The target is a formation energy of -0.4930 eV/atom, with a tolerance of 0.0200 eV/atom, among 9 crystals that contain molybdenum. Each candidate is calculated separately with r2SCAN+D3(BJ) in VASP. Here is the mean nearest-neighbour distance of each candidate, taken from earlier calculations:

| candidate | mean nearest-neighbour distance (Å) |
|---|---|
| Mo4TeSe3S4 (Pm) | 2.46 |
| MoTeSe (P-6m2) | 2.63 |
| Mo2SeS3 (P3m1) | 2.42 |
| ReMo3Te4S4 (Pm) | 2.52 |
| Mo2SeS3 (P2_1/m) | 2.42 |
| WMo3Se4S4 (Cm) | 2.44 |
| WMo3Se2S6 (Pm) | 2.42 |
| TaMo3S8 (Imm2) | 2.41 |
| VMo3S8 (Pm) | 2.38 |

Earlier results for crystals that contain molybdenum show that those with a larger mean nearest-neighbour distance mostly have a higher formation energy. That guides the choice of the next candidate.

The first candidate is Mo2SeS3 (P2_1/m), with a formation energy of -0.9762 eV/atom. That is too low, so the next pick has a larger mean nearest-neighbour distance: MoTeSe, with 2.63 Å. It gives -0.4984 eV/atom. That result is within the tolerance of the target, so this is the crystal the search was after.